Locating the biaxial strain in the (001) plane at which HfSiGe2O8 (Pm) attains a prescribed density

This section follows a search for the biaxial strain in the (001) plane that gives HfSiGe2O8 (Pm) a density of 6.737 g/cm³, within 0.009 g/cm³, the density being calculated with SevenNet-0 in SevenNet. Runs are possible at no settings other than -1.6, -0.8, 0, +0.8 and +1.6 %, so the question can be answered only to within the spacing of this set.

Starting at +0.8 %, one obtains 6.589 g/cm³. It is known that stretching a crystal usually lowers its density. With the current value too low, this fixes the side on which the search must continue, and the run with −0.8 % returned 6.684 g/cm³. A linear estimate from the last two results places the target at about −1.69 %, so the next run is made at −1.6 %, the closest setting available, and gives 6.733 g/cm³. This lies within the tolerance, and the search ends here.